At which thickness of a hydrogen-capped film with (110) faces does the electron affinity of SiC (zinc blende) reach 2.90 eV, within 0.03 eV? This section answers the question with HSE06@PBE calculations in GPAW 26.7.0. The crystal structures used in these calculations had previously been relaxed with PBE. Calculations are available only at 6.2, 9.3, 12.4 and 15.5 Å.

A first calculation at 15.5 Å yields 3.03 eV. A value that is too high at the extreme setting of the range leaves only one direction open. The search continued with 9.3 Å and obtained 2.70 eV. The runs at 9.3 Å and 15.5 Å fall on either side of the target. A run at 12.4 Å, between the two, gives 2.91 eV. The result is close enough to 2.90 eV to lie within the tolerance, so the search stops here.